# Which of the crystals of two elements reaches the wanted minimum direct gap

The aim is to find, among 9 crystals of two elements, one with a minimum direct gap of 6.0 eV, within 0.5 eV. Candidates are calculated one after another with DD-r2SCANH in the unnamed code. The crystal structures were relaxed beforehand with HSE06+D3. The mean atomic mass is already known for every candidate:

```
candidate  structure  mean atomic mass (u)
CO2           rutile                 14.67
CF4             C2/c                 17.60
CO2         P4_2/mnm                 14.67
Te2C        P4_2/mnm                 89.07
C11F7           C2/m                 14.73
SiF4            C2/c                 20.82
CS2         P4_2/mnm                 25.38
Se2C        P4_2/mnm                 56.65
PtS2       CdI2 type                 86.40
```

Previous results for crystals of two elements suggest a link: a higher mean atomic mass mostly comes with a smaller minimum direct gap. The choice of candidates follows this.

1. First comes PtS2, with a minimum direct gap of 1.5 eV.
2. Too low. The search moves to a lower mean atomic mass and takes Se2C (56.65 u). Its result is 4.5 eV.
3. The result is below the target. A crystal with a lower mean atomic mass is next, CS2 at 25.38 u, and it gives 5.7 eV.

The result meets the target value 6.0 eV. This crystal is the one sought, found after three runs.